The question here is which of 14 crystals of three elements has an elastic constant C11 of 116.2 GPa, within 20.0 GPa. The elastic constant C11 is calculated with PET-OMat-S in UPET 0.3.1, one candidate at a time.

Earlier calculations provide the mean nearest-neighbour distance of each candidate, and we list these values here.

| candidate | mean nearest-neighbour distance (Å) |
|---|---|
| GaIn3Sb4 (R3m) | 2.8053 |
| MgZnSn (half-Heusler) | 2.7980 |
| Pb2SeS (P3m1) | 2.9106 |
| AlCoPt (P3m1) | 2.5131 |
| V6SnSb (Pm-3) | 2.5290 |
| Ga3B2N5 (I-4m2) | 1.7700 |
| W3MoN4 (P-6m2) | 2.1966 |
| MnNi6Pt (Fm-3m) | 2.5514 |
| Y2Se2S (P-6m2) | 2.7751 |
| TaSi7C8 (P3m1) | 1.9121 |
| Li2CrF6 (P4_2/mnm) | 1.8980 |
| Al2CuRh (P4mm) | 2.5345 |
| Ba3AgN (P6_3/mmc) | 2.9591 |
| Al3Sb2As (I-4m2) | 2.6054 |

For crystals of three elements, a larger mean nearest-neighbour distance mostly goes with a lower elastic constant C11, as earlier results show. We use this to choose among the candidates.

1. The first candidate is MnNi6Pt, and its elastic constant C11 comes out as 269.9 GPa.
2. The result is too high. Following the rule of thumb, we pick Pb2SeS, which has a larger mean nearest-neighbour distance of 2.9106 Å, and obtain 48.3 GPa.
3. The last two results, taken along a straight line, point to a mean nearest-neighbour distance of about 2.8005 Å. Among those left, MgZnSn with 2.7980 Å is nearest, and it gives 51.8 GPa.
4. Since the result is too low, we move to Al3Sb2As, whose mean nearest-neighbour distance of 2.6054 Å is smaller. Its result is 101.1 GPa.

This is the crystal that was sought, so the search ends here.